Locating the strain along [11-20] under uniaxial stress that gives Si2GeSn (P3m1) a chosen volume per atom

Target: a volume per atom of 24.990 Å³ for Si2GeSn (P3m1), within 0.030 Å³. The setting varied is strain along [11-20] under uniaxial stress, and each run uses GFN1-xTB in tblite 0.8.0. Only the following settings can be calculated: -3, -1.5, 0, +1.5 and +3 %.

First run: 24.736 Å³ at 0 %.

With the result too low and given that stretching a crystal usually gives it more volume, the search moves to +1.5 %: 24.876 Å³.

From the last two runs, a linear estimate places the target at roughly +2.7 %. The run at +3 %, the nearest setting, yields 25.000 Å³.

This is within the tolerance, so the search ends.